# Which pressure gives CaS (rock salt) the wanted Debye temperature

The Debye temperature of CaS (rock salt) depends on the pressure. Which pressure gives 481.50 K, within 1.00 K? PBEsol calculations in VASP 6.6.1 are used to find out. Runs are available only at 0, 1, 2, 3 and 4 GPa.

Starting at 0 GPa gives 462.82 K. Since the first value was too low and came from an end setting, the search can only move one way. It moves to 1 GPa, which gives 469.79 K.

A linear estimate from the last two runs puts the target at about 2.7 GPa. The next run is at 3 GPa, the nearest setting. Result: 482.07 K. This meets the target of 481.50 K. No further runs.